We look for the biaxial strain in the (001) plane that brings the density of ZrHfN2 (P4/mmm) to 9.816 g/cm³, allowing a deviation of 0.020 g/cm³. Each run uses PBE in SIESTA 5.4.2. Calculations can only be carried out at the following settings: 0, +1, +2 and +3 %.

At +2 %, the first calculation gives 9.977 g/cm³.

The value so far is too high. Since stretching a crystal usually lowers its density, the next setting to try is +3 %, which gives 9.822 g/cm³. This is within the tolerance of the target, so the search ends here.